**Selection of films that contain zinc by surface energy**

For 9 films that contain zinc, the surface energy is calculated successively with CHGNet 0.3.0 in the chgnet package until one is found with a value of 0.28 J/m², within 0.06 J/m². Previous calculations have established the mean nearest-neighbour distance of each candidate, and these values are summarized in the table.

| candidate | crystal structure | film | mean nearest-neighbour distance (Å) |
|---|---|---|---|
| MgZnSe2(110) | P4/mmm | 8.2 Å | 2.635 |
| La2ZnNiO6(11-20) | R-3 | 5.5 Å | 1.981 |
| Sr2ZnWO6(010) | P2_1/c | 11.2 Å | 2.022 |
| MgZn2CdO4(010) | Amm2 | 7.9 Å | 1.949 |
| MgZn3O4(010) | Amm2 | 11.9 Å | 1.935 |
| ZnWO4(010) | P2/c | 11.4 Å | 1.900 |
| ZnCdO2(11-20) | R3m | 5.1 Å | 1.982 |
| MgZnO2(010) | Pmc2_1 | 16.8 Å | 1.968 |
| Zn2CdS3(100) | I-4m2 | 3.9 Å | 2.292 |

Among films that contain zinc, previous calculations indicate that a larger mean nearest-neighbour distance generally accompanies a lower surface energy. The search is directed accordingly.

Starting with Sr2ZnWO6(010), the calculated surface energy amounts to 0.95 J/m².

The value lies above the target. The next candidate is therefore Zn2CdS3(100), with a larger mean nearest-neighbour distance of 2.292 Å, and its calculation yields 0.26 J/m².

The value lies within the tolerance of the target, and the crystal sought has been identified after two runs.